Crystals of space group P3m1: finding a match for a target mean nearest-neighbour distance

We're looking among 11 crystals of space group P3m1 for one with a mean nearest-neighbour distance of 2.4038 Å, to within 0.0300 Å. We work through them one by one, using rSCAN in VASP.

We start from the mean atomic mass of each candidate, which is already known:

| candidate | mean atomic mass (u) |
|---|---|
| WSi3C4 | 39.5 |
| CdHgSeS | 106.0 |
| SiGe3 | 61.5 |
| In3As2P | 87.5 |
| Zn2Hg2Te2SeS | 112.3 |
| ZnBeSe2 | 58.1 |
| CdPbTe2 | 143.7 |
| ScGaInN3 | 45.3 |
| NbMoSiC | 57.2 |
| Hg3SeS2 | 124.1 |
| AlMoN2 | 37.7 |

For crystals of space group P3m1, a higher mean atomic mass has mostly gone with a larger mean nearest-neighbour distance in earlier results, so that's a useful guide here.

1. We begin with CdHgSeS and get a mean nearest-neighbour distance of 2.5931 Å.
2. The value being too high, the search turns to In3As2P, which has a lower mean atomic mass (87.5 u). Its calculated value is 2.5982 Å.
3. So In3As2P took us further from the target, even though mean atomic mass said otherwise. Mean atomic mass is only a rough guide, and the search continues. Since the result is above the target, we pick SiGe3 with its lower mean atomic mass of 61.5 u. That gives 2.4229 Å.

So this is the crystal we were looking for.